For PtH4 (I4_1md), I searched for the biaxial strain in the (001) plane that gives a maximum zone-centre phonon frequency without LO shift of 2291.5 cm⁻¹ within 0.4 cm⁻¹, using PBEsol in VASP 6.6.1. Only -2, -1, 0, +1 and +2 % can be run, and nothing in between.

At +1 % the result is 2286.1 cm⁻¹.

That is too low, and one run does not show which direction helps, so I ran 0 % as well: 2288.3 cm⁻¹.

Fitting a line through the last two results puts the target near -1.5 %. I ran the nearest setting, -1 %: 2290.7 cm⁻¹.

Not far enough yet, so further along at -2 %. Result: 2292.9 cm⁻¹.

Between -2 % and -1 % there is no other available setting, and the target, 2291.5 cm⁻¹, lies between their results without either one being within the tolerance. -1 % comes closest with 2290.7 cm⁻¹. Interpolating linearly gives roughly -1.4 % for the target.